The formation energy of crystals of 5 elements: looking for a match

One at a time, 10 crystals of 5 elements are examined with PBE in GPAW to find a crystal whose formation energy comes to -0.48 eV/atom, within 0.08 eV/atom. Previous calculations have established the mean nearest-neighbour distance of all the candidates, which are summarised in the table below.

| candidate | structure | mean nearest-neighbour distance (Å) |
|---|---|---|
| ZnCdHg4Te4S2 | P3m1 | 2.705 |
| Al3In3Bi3As2P | Cm | 2.566 |
| CaNbCrPbO6 | F-43m | 2.137 |
| ScInSiGeO7 | P1 | 1.778 |
| K4Na4Si3GeAs8 | C2 | 2.749 |
| Y2Re4SiGeC2 | Amm2 | 2.212 |
| Al2In2CdHgO8 | Pm | 2.019 |
| HfTiCo3Si3Ge | Pm | 2.397 |
| TaCu2AgTe2S2 | P2 | 2.438 |
| Zn2Cd2GeSnO8 | Pmm2 | 2.016 |

In crystals of 5 elements, as earlier calculations show, a larger mean nearest-neighbour distance mostly coincides with a higher formation energy. The search takes this tendency as its guide.

The first candidate is ZnCdHg4Te4S2, whose formation energy comes out as -0.26 eV/atom.

Too high, then. Moving to a smaller mean nearest-neighbour distance leads to Al3In3Bi3As2P (2.566 Å), for which the calculation returns -0.13 eV/atom.

Despite its mean nearest-neighbour distance, Al3In3Bi3As2P leaves the value further from the target than before. The guide is imperfect, and the search goes on from here. Since the value is too high, the next candidate should have a smaller mean nearest-neighbour distance. TaCu2AgTe2S2, with 2.438 Å, gives -0.44 eV/atom.

TaCu2AgTe2S2, with -0.44 eV/atom, is the crystal sought, found after three runs.